Solution sheet: mean nearest-neighbour distance of crystals that contain manganese

Which of 14 crystals that contain manganese has a mean nearest-neighbour distance of 1.905 Å, within 0.020 Å? The mean nearest-neighbour distance is calculated for one candidate at a time, with PBEsol in VASP 6.6.1. Each candidate's mean atomic mass is known in advance. It is given below.

| candidate | mean atomic mass (u) |
|---|---|
| MnFeNi4Pd2 (P4/mmm) | 69.80 |
| MnCoOsSi (F-43m) | 83.05 |
| HfMnCu2S4 (I-42m) | 61.09 |
| Mn3B4 (Immm) | 29.72 |
| MnFeCo3Ni3 (Pmm2) | 57.96 |
| Gd2MnFeSi2 (P-4m2) | 80.24 |
| BaSrMn2O6 (P-6m2) | 43.08 |
| MnFeNi6 (P4/mmm) | 57.87 |
| MnAl2Ni3 (P4/mmm) | 47.50 |
| Mn3Ni2Pt (Pmma) | 79.55 |
| LiMnTeSe (Cm) | 67.11 |
| MnCoSn2O6 (R3) | 44.73 |
| MnNi5PdPt (Pmmm) | 81.24 |
| Mn3Ga2Co6Si (P-3m1) | 57.16 |

For crystals that contain manganese, those with a higher mean atomic mass mostly have a larger mean nearest-neighbour distance. This guides the choice.

First candidate: LiMnTeSe. Result: 2.506 Å. Above the target. The next candidate, Mn3B4, has a lower mean atomic mass of 29.72 u. It gives 1.905 Å. This is the crystal we were looking for.